**Dependence of the volume per atom of GeO2 (P3_221) on strain along [1-100] under uniaxial stress**

The search described here concerns the strain along [1-100] under uniaxial stress at which the volume per atom of GeO2 (P3_221) attains 14.259 Å³, allowing a deviation of 0.010 Å³. It relies on calculations with SevenNet-0, run in SevenNet. For this purpose, computations are limited to the values -1.5, -0.75, 0, +0.75 and +1.5 %.

The search begins at -1.5 %, where the result is 14.185 Å³. The result so far is too low. The relation that stretching a crystal usually gives it more volume determines the side on which the search continues, and the calculation at 0 % yields 14.317 Å³. According to a linear estimate from the last two runs, the target lies at about -0.66 %. The calculation is carried out at -0.75 %, the nearest available setting, and produces 14.252 Å³. This agrees with the target within the tolerance, so no further calculation is required.